## Which pressure gives Lu2GaPt8Sb (R3m) the volume per atom we want

This search looks for the pressure that gives Lu2GaPt8Sb (R3m) a volume per atom of 17.391 Å³, within 0.080 Å³. All runs use SevenNet-0 in SevenNet. Runs can only be done at the following settings: 0, 5, 10 and 20 GPa.

We start at 0 GPa and get 18.397 Å³.

The value so far is too high. Since pressure lowers the volume per atom, the next setting to try is 10 GPa, and it gives 17.421 Å³.

That lands within the tolerance, so we are done after two runs.